The aim is to find the share of O replaced by N at which SnSiO4 (Cmmm) has a gap between filled and empty levels of 2.13 eV, to within 0.06 eV. The runs use r2SCAN in VASP. Keep in mind that runs are restricted to 0, 6.25, 12.5 and 25 %.

The first run, at 25 %, gives 1.87 eV. Too low on the first run, at the edge of the range. Only one direction is left to search. With 6.25 %, the result is 2.11 eV. Close enough to the target of 2.13 eV. The search ends after two runs.